A band gap of 0.9 eV, to within 0.1 eV, is sought among 10 crystals of space group Cm that contain nitrogen. One candidate at a time is calculated with AM05 in VASP 6.6.1. Prior to these calculations, all structures were relaxed using PBEsol. The following table gives the mean atomic mass, already known, for every candidate.

| candidate | mean atomic mass (u) |
|---|---|
| TaCrN2 | 65.24 |
| Sc2AlBN4 | 22.97 |
| CrMoN2 | 43.99 |
| CrWN2 | 65.96 |
| NaLi2Sc3N3Cl3 | 26.68 |
| B2AsN | 27.64 |
| ScAl2GaInN5 | 35.35 |
| AlGa2BN4 | 29.16 |
| ScGa2In3N6 | 51.08 |
| ScGa2B3N6 | 25.07 |

The choice is guided by earlier results for crystals of space group Cm that contain nitrogen, in which the band gap is mostly smaller where the mean atomic mass is higher. Starting with CrWN2, the result is 0.0 eV. Too low a value calls for a lower mean atomic mass, and ScGa2In3N6, with 51.08 u, is calculated next, yielding 0.9 eV. The search is ended here, since this crystal is the one sought. It was found after two runs.